The task is to find the strain along [110] under uniaxial stress at which BaTiO3 (cubic perovskite) has a band gap of 2.05 eV. A result within 0.01 eV counts. We use r2SCAN in the unnamed code. Keep in mind that we cannot pick any setting we like. Runs exist for -3.6, -2.4, -1.2 and 0 % and nothing else.

Our starting point is 0 %. There the value is 2.17 eV. The first run sat at the edge of the available settings. Its result was too high, so every remaining candidate lies on one side. We try -2.4 % and get 2.10 eV. Fit a straight line to the last two points. The target falls at roughly -4.1 %. So we run at -3.6 %, the nearest setting. We get 2.05 eV. That meets the tolerance. No further runs are needed.